This search finds the biaxial strain in the (11-20) plane for which the density of TbYAl4 (P6/mmm) equals 5.00 g/cm³ within 0.01 g/cm³. Calculations: PBEsol, the unnamed code. Calculations exist for -2.4, -1.2, 0 and +1.2 % and for no other settings.

We start at 0 %. The result is 4.82 g/cm³.

Because stretching a crystal usually lowers its density, a result that is too low calls for a move toward -2.4 %. That run gives 5.00 g/cm³.

That is close enough to 5.00 g/cm³. The search stops after two runs.